For BiSbTe2Se (R3m), the question was at which biaxial strain in the (0001) plane its maximum zone-centre phonon frequency without LO shift would equal 165.3 cm⁻¹, to within 0.4 cm⁻¹. Runs with PBE+D3(BJ) in VASP 6.6.1 were made to answer it. The calculations were restricted to the settings -0.75, 0, +0.75 and +1.5 %, and no other values were accessible.

Starting at -0.75 %, the first result was 173.1 cm⁻¹. Since the first run was at the limit of the range and gave too high a value, every remaining candidate lay on one side of it. The following run used +0.75 % and returned 167.7 cm⁻¹. A straight line through the last two runs reached the target at about +1.42 %. The nearest available setting was +1.5 %, which gave 165.1 cm⁻¹. The search was therefore finished, having reached 165.3 cm⁻¹ within the tolerance.